## Finding the biaxial strain in the (0001) plane that gives MgGeN2 (P3m1) a chosen Debye temperature

In this part I wanted to find out at which biaxial strain in the (0001) plane the Debye temperature of MgGeN2 (P3m1) reaches 582.0 K, within 1.0 K. To answer this I ran calculations with PBEsol in Quantum ESPRESSO. I could only run the calculations at -0.75, 0, +0.75 and +1.5 %.

For a starting point I chose 0 %. This gave 588.0 K. With the value too high and only one point so far, I needed a second run to see the trend. At +1.5 % I got 579.1 K. A straight line through the last two runs reaches the target at about +1.01 %. The nearest setting I could use was +0.75 %, and it gave 584.1 K. Neither +0.75 % nor +1.5 % gives a result within the tolerance of the target, although the target of 582.0 K lies between their results and the two settings are neighbours. The best I could get was 584.1 K with +0.75 %. A straight line between the two results reaches the target at roughly +1.07 %.

Here are all the runs described above, in the order in which I carried them out.

```
strain (%)  elastic Debye temperature (K)
0                                   588.0
1.5                                 579.1
0.75                                584.1
```